This section searches 8 films that contain selenium for an ionisation energy of 5.493 eV, within 0.040 eV. Each candidate is calculated in turn with PBEsol+D3(BJ) in VASP. A prior relaxation with PBE provided the structures for these calculations. Earlier calculations give the band gap for every candidate. They are listed below.

```json
[
  {"candidate": "Ga2SeS2(100)", "crystal structure": "Imm2", "film": "7.5 Å", "band gap (eV)": 2.2},
  {"candidate": "Hg5Te3Se2(11-20)", "crystal structure": "R3m", "film": "9.2 Å", "band gap (eV)": 0.6},
  {"candidate": "Mg6Te2SeS3(10-10)", "crystal structure": "P31m", "film": "12.8 Å", "band gap (eV)": 2.5},
  {"candidate": "Ca2TeSe(11-20)", "crystal structure": "R-3m", "film": "8.7 Å", "band gap (eV)": 1.8},
  {"candidate": "Cd2SeS(11-20)", "crystal structure": "P3m1", "film": "4.3 Å", "band gap (eV)": 2.2},
  {"candidate": "Zn2SeS(10-10)", "crystal structure": "P6_3mc", "film": "10.3 Å", "band gap (eV)": 1.5},
  {"candidate": "MgHg2Te2Se(100)", "crystal structure": "I-4m2", "film": "4.6 Å", "band gap (eV)": 1.2},
  {"candidate": "MgZnSe2(11-20)", "crystal structure": "P3m1", "film": "8.3 Å", "band gap (eV)": 2.3}
]
```

The choice of candidates is guided by earlier results. For films that contain selenium, those with a larger band gap mostly have a higher ionisation energy.

1. A first calculation for Ga2SeS2(100) yields an ionisation energy of 6.162 eV.
2. Too high a value calls for a smaller band gap. The next candidate is MgHg2Te2Se(100), at 1.2 eV. The result is 5.473 eV.

The result matches the target of 5.493 eV within the tolerance. The search ends with this crystal.